The question is at which share of Zn replaced by Mg the formation energy of Zn3CdSeS3 (R3m) reaches −1.397 eV/atom, within 0.030 eV/atom. I answer it with r2SCAN+rVV10 calculations in VASP 6.6.1. Runs are available only at 0, 33.3, 66.7 and 100 %.

The first run, at 33.3 %, gives −1.064 eV/atom. Too high. A single run gives no direction, so I added a run at 66.7 % and got −1.235 eV/atom. A linear estimate from the last two points puts the target near 98 %. I ran the closest setting, 100 %, and got −1.413 eV/atom. That meets the target within tolerance. I ended the search after three runs.

All runs from the steps above appear below in chronological order.

```
share replaced (%)  formation energy (eV/atom)
33.3                                    −1.064
66.7                                    −1.235
100                                     −1.413
```